### Progress report: pressure and the lattice parameter c of Ni2Cu3AgSn2 (Amm2)

This part concerns Ni2Cu3AgSn2 (Amm2). Using MACE-MPA-0 calculations in MACE 0.3.16, I search for the pressure at which its lattice parameter c is 9.12 Å, give or take 0.02 Å. I have set up calculations at 0, 4, 8, 12 and 16 GPa only. Settings between these values are not possible.

At 0 GPa I get 9.42 Å. The value so far was too high. Since pressure usually shortens the lattice parameters, I moved to 4 GPa, on the side this points to, and obtained 9.30 Å. The direction was right, but the step was too short. The next run, further on at 12 GPa, gives 9.11 Å. This is within the tolerance, so I stopped the search after three runs. To reach exactly 9.12 Å, the interpolated setting would be about 11.58 GPa.